The strain along [001] under uniaxial stress at which GaInAu2O4 (C2/m) reaches a target volume per atom

For GaInAu2O4 (C2/m), we search for the strain along [001] under uniaxial stress that brings the volume per atom to 13.290 Å³. A result within 0.009 Å³ counts as a match. The method is r2SCAN, and the program is VASP. Only the following settings are possible for the runs: -3, -2, -1 and 0 %.

We begin with a run at 0 %. It gives 13.410 Å³.

It is known that stretching a crystal usually gives it more volume. The current value is too high, so the next setting was −2 %. This run gave 13.285 Å³.

This is within the tolerance of the target, so the search ends.

If we interpolate between the runs, the value would be exactly 13.290 Å³ at about −1.92 %.